Among 10 crystals of space group I-42d, we look for a minimum direct gap of 4.20 eV, within 0.10 eV, by computing one candidate at a time with PBE in VASP 6.6.1.

For each candidate, the mean nearest-neighbour distance is known from earlier calculations, as the following table shows.

\begin{tabular}{lr}
\hline
candidate & mean nearest-neighbour distance (Å) \\
\hline
Mg2SiO4 & 1.750 \\
MgSiSb2 & 2.672 \\
MgGeP2 & 2.404 \\
MgSiN2 & 1.849 \\
MgSiAs2 & 2.449 \\
SiS2 & 2.152 \\
HgCl2 & 2.552 \\
SiSe2 & 2.312 \\
MgSiP2 & 2.338 \\
LiCuH2 & 1.733 \\
\hline
\end{tabular}

The choice of candidates follows a trend seen in earlier results for crystals of space group I-42d. In these, a larger mean nearest-neighbour distance usually comes with a smaller minimum direct gap.

For HgCl2, the first candidate, the calculation gives 2.14 eV. A smaller mean nearest-neighbour distance should raise the result, so we calculate Mg2SiO4, with 1.750 Å, and find 4.25 eV. The crystal thus meets the target of 4.20 eV, and no further candidate is needed.